At which share of Mg replaced by Cd does the mean nearest-neighbour distance of KMgF3 (cubic perovskite) reach 2.1543 Å, within 0.0090 Å? Calculations with PET-MAD-S 1.6 in UPET answer this. We can run the calculation at 0, 33.3, 66.7 and 100 % only.

The calculation at 33.3 % comes first. It gives 2.1736 Å. The value is above the target. The direction is not yet known. A second run at 66.7 % gives 2.2473 Å. The last step went the wrong way. The next run is at 0 %, on the other side. It gives 2.1522 Å. The value lies within the tolerance, so we stop. By interpolation, the exact value of 2.1543 Å lies at about 3.3 %.